The aim was to find the share of In replaced by Al that brings the density of GaIn2Se2S (Cm) to 3.7 g/cm³, within a tolerance of 0.1 g/cm³, on the basis of PET-OMat-S+D3(BJ) calculations carried out in UPET. Runs can be carried out only at 0, 25, 50, 75 and 100 %, with no intermediate settings.

The search starts at 0 % with a result of 5.0 g/cm³. With the first run placed at one end of the range of settings and its result too high, all remaining candidates lie on a single side. Among them, 25 % comes next, and it gives 4.8 g/cm³. This moves toward the target without reaching it, and the next run, further on at 50 %, yields 4.4 g/cm³. From a straight line through the last two points, the target should lie at roughly 94 %. The run at 100 %, the nearest setting available, yields 3.7 g/cm³. The run at 100 % gives 3.7 g/cm³ and thus meets the target, which completes the search after four runs.